This search looks for a crystal among 13 crystals that contain carbon whose Grüneisen parameter comes to 1.813, to within 0.040. Each is calculated in turn with PBEsol in Quantum ESPRESSO 7.5.

Shear modulus of the candidates, from earlier calculations:

```
candidate	structure	shear modulus (GPa)
HfTiC2	P4/mmm	184.6
Be2C	antifluorite	238.4
Ti4C3N	Pm-3m	208.1
SnC	wurtzite	90.5
SiC	wurtzite	184.4
YB2C2	P4/mbm	133.3
Hf4C3N	Pm-3m	206.4
TiNbC	R3m	31.9
CO2	P4_32_12	139.1
TiVC2	P4/mmm	217.1
Hf3NbC4	Pm-3m	202.7
TiNbC2	P4/mmm	210.9
Al4C3	R-3m	114.9
```

Guide for the selection: in earlier results for crystals that contain carbon, shear moduli and Grüneisen parameters mostly rise together.

Starting with Hf4C3N, the Grüneisen parameter comes out as 1.686. The result is below target, so TiVC2, with a higher shear modulus of 217.1 GPa, is next. It gives 1.837. Target met. This crystal ends the search after two runs.